At which biaxial strain in the (001) plane does the mean nearest-neighbour distance of ThAu (Cmcm) reach 3.004 Å, within 0.002 Å? Calculations with PBEsol in VASP answer this. We can run at -3, -1.5, 0, +1.5 and +3 % and at no other setting.

First result: 2.977 Å, at 0 %.

The value is too low. With only one point, the direction is unclear, so we try -3 %, which gives 3.004 Å. This lies close enough to the target of 3.004 Å, and the search is complete after two runs.